Screening crystals of three elements for a crystal with a given elastic constant C33

Which of 10 crystals of three elements has an elastic constant C33 of 300.5 GPa, within 7.0 GPa? We calculate the elastic constant C33 one candidate at a time with r2SCAN+rVV10 in the unnamed code.

The candidates and their mean nearest-neighbour distance, as found in earlier calculations, are these:

```
candidate,structure,mean nearest-neighbour distance (Å)
Ga2SeS,P-3m1,2.3936
Ca4As2O,I4/mmm,2.5584
GaBO3,R-3c,1.4981
InBO3,R-3c,1.5337
W3MoO8,P-6m2,2.0312
VCrTe4,P-3m1,2.7052
MoSeS,R3m,2.4479
GaAlAs2,P-4m2,2.4486
BaPbO2,R-3m,2.2965
Hf3Te5Se,R3,2.7849
```

The choice is guided by earlier results for crystals of three elements, where a larger mean nearest-neighbour distance mostly went along with a lower elastic constant C33.

First up is Ca4As2O, which gives 123.2 GPa.

The result is below the target, which points to a crystal with a smaller mean nearest-neighbour distance. For InBO3, with a mean nearest-neighbour distance of 1.5337 Å, the value obtained is 202.0 GPa.

Because the result is too low, GaBO3 is calculated next. Its mean nearest-neighbour distance of 1.4981 Å is smaller, and it yields 302.3 GPa.

The result is close enough to 300.5 GPa, so we have found the crystal we were after.